Searching among crystals of three elements for a set value of elastic constant C33

We look for a crystal among 12 crystals of three elements whose elastic constant C33 is 45.8 GPa, to within 7.0 GPa. Each candidate is calculated in turn, using BEEF-vdW in VASP. The candidates and their mean nearest-neighbour distances, known from earlier calculations, are shown in the table below.

| candidate | mean nearest-neighbour distance (Å) |
|---|---|
| NaBeBi (P6_3/mmc) | 2.8066 |
| AlAgTe2 (I-42d) | 2.7127 |
| HfSiS4 (I4_1/amd) | 2.2133 |
| Sr2SiO4 (I4/mmm) | 2.0522 |
| Sr2PbO4 (I4/mmm) | 2.2273 |
| LiGaS2 (I-42d) | 2.3417 |
| AlCuTe2 (I-42d) | 2.6421 |
| AlGaIr2 (P4/mmm) | 2.6282 |
| ScAuTe2 (R-3m) | 2.7017 |
| InAgS2 (I-42d) | 2.5393 |
| ScAuO2 (R-3m) | 2.0996 |
| TlAgS2 (I-42d) | 2.6025 |

The choice of candidates follows a trend seen in earlier results for crystals of three elements. In these, a larger mean nearest-neighbour distance usually comes with a lower elastic constant C33.

The search begins with AlCuTe2, which gives an elastic constant C33 of 66.6 GPa.

The result exceeds the target. So we choose ScAuTe2, whose mean nearest-neighbour distance is larger at 2.7017 Å. Its result is 147.7 GPa.

The result for ScAuTe2 runs against the rule. Clearly mean nearest-neighbour distance is not the only factor. Since the value is too high, we choose NaBeBi, which has a larger mean nearest-neighbour distance of 2.8066 Å. The calculation yields 31.9 GPa.

A straight line through the last two results puts the target at a mean nearest-neighbour distance of about 2.7940 Å. Of the crystals left, AlAgTe2 comes nearest with 2.7127 Å, and it gives 49.6 GPa.

This crystal fulfils the target of 45.8 GPa. The search is complete.